The effective hole mass of CaBHO3 (P2_1/c) as a function of biaxial strain in the (001) plane

The question here is which biaxial strain in the (001) plane gives CaBHO3 (P2_1/c) an effective hole mass of 3.374 mₑ, within 0.050 mₑ, and we settled it with PBE calculations in CP2K 2026.2. Calculations are available only at -2, -1, 0, +1 and +2 %, so the answer is limited to these settings.

The search began at 0 %, where the value is 3.065 mₑ. Since the value is too low and one run cannot tell which way to go, we checked +1 % as well and found 2.901 mₑ. From a straight line through the two latest points, the target should lie at about -1.9 %. The closest setting, -2 %, gives 3.831 mₑ. Since the results at -2 % and 0 % bracket the target, the next run was at -1 %, in between. It gives 3.350 mₑ. The result falls within the tolerance, so no further runs are needed. In total the search took four runs. An interpolation between the runs puts the point of exactly 3.374 mₑ near -1.05 %.